For Pt2Si (I4/mmm), we look for the pressure that brings the lattice parameter a to 3.9383 Å, within 0.0020 Å. Each setting is calculated with r2SCAN, using GPAW 26.7.0. Possible runs are restricted to the settings 0, 2.5, 5 and 7.5 GPa.

Starting at 0 GPa, the value comes out as 3.9503 Å. Current value: too high. Because pressure usually shortens the lattice parameters, the search moves toward 5 GPa. Result: 3.9279 Å. Drawing a straight line through the last two points puts the target near 2.7 GPa. We run at 2.5 GPa, the closest setting, and get 3.9388 Å. This is within the tolerance, so the search stops here.